The biaxial strain in the (001) plane is sought at which the mean nearest-neighbour distance of ZrHfTi2Si4 (Pm) comes to 2.570 Å, to within 0.003 Å. Runs use SevenNet-0 with SevenNet. The answer is limited to the computed settings, which are 0, +1.2, +2.4 and +3.6 %.

At +3.6 %, the starting point, the result is 2.591 Å. The last result is too high. As stretching a crystal usually moves its atoms apart, the next candidate is +2.4 %, whose run gives 2.576 Å. The last step went the right way but not far enough, so +1.2 % is next. It gives 2.560 Å. The target of 2.570 Å lies between the results for +1.2 % and +2.4 %, which are neighbouring settings, but neither result is within the tolerance. The closest is +2.4 %, with 2.576 Å. A straight line between the two results reaches the target at about +1.9 %.